## Share of In replaced by Al required for a chosen volume per atom in GaIn3As3P (Pm)

At what share of In replaced by Al does the volume per atom of GaIn3As3P (Pm) reach 22.25 Å³, within 0.20 Å³? We answer this with PBEsol calculations in VASP. We can carry out calculations at 0, 33.3, 50, 83.3 and 100 %, and at no other settings.

We started at 50 %, which gives 24.03 Å³.
The value lies above the target, so a second point at 0 % was calculated to fix the direction. It gives 26.07 Å³.
The last two points, joined by a straight line, meet the target at about 94 %. We used 100 %, the nearest setting, which gives 22.22 Å³.
Close enough to 22.25 Å³, so the search is complete.